Runs with MEAM in LAMMPS are used to find the thickness of a film with (0001) faces at which Li (hcp) reaches a mean nearest-neighbour distance of 2.93 Å. A deviation of up to 0.01 Å is accepted. Calculations can be done for 5, 10, 15 and 20 Å and for no other setting.

First run: at 15 Å, the value is 3.05 Å.

Too high so far. To find the direction, we try 5 Å. The result is 2.93 Å.

This is close enough to the target of 2.93 Å. The search is complete.